### Searching among crystals that contain nickel for a given formation energy

We look among 13 crystals that contain nickel for one with a formation energy of −0.5782 eV/atom, within 0.0300 eV/atom. The candidates are calculated one after the other with r2SCAN, using VASP 6.6.1.

For each candidate, the mean nearest-neighbour distance is already known from previous calculations. These values are collected below.

| candidate | mean nearest-neighbour distance (Å) |
|---|---|
| CoNiSi2 (Pmn2_1) | 2.26 |
| NiMo (CsCl type) | 2.58 |
| Ni3Pd2RuSi3 (Amm2) | 2.32 |
| NiCu2 (Immm) | 2.49 |
| Al2NiAg (Heusler) | 2.62 |
| Ni3Ag3Sn2 (Pm) | 2.61 |
| NiRu3 (Pmm2) | 2.58 |
| NiPdGe (P4/nmm) | 2.39 |
| Ni3Sn (Fm-3m) | 2.54 |
| In2Ni3Cu3 (Pmm2) | 2.55 |
| MgNi4S6 (R-3) | 2.32 |
| Ni6IrRuSi6Ge2 (R3) | 2.38 |
| Na2NiF6 (Fm-3m) | 1.97 |

For crystals that contain nickel, previous results indicate that the formation energy is mostly higher where the mean nearest-neighbour distance is larger. The search makes use of this when choosing the next crystal.

Starting with Ni3Sn, we obtain a formation energy of −0.0971 eV/atom.

Since the value exceeds the target, the next candidate should have a smaller mean nearest-neighbour distance. This is NiPdGe, at 2.39 Å, which yields −0.4504 eV/atom.

The result is above the target. We therefore move to a smaller mean nearest-neighbour distance and take Ni6IrRuSi6Ge2 (2.38 Å), which gives −0.3883 eV/atom.

The result for Ni6IrRuSi6Ge2 runs against the expected tendency and moves away from the target. Other things besides mean nearest-neighbour distance must play a part, so the search continues. Since the value exceeds the target, the next candidate should have a smaller mean nearest-neighbour distance. This is Ni3Pd2RuSi3, at 2.32 Å, which yields −0.5632 eV/atom.

The result fits the target, so this is the crystal in question. In all, four runs were made.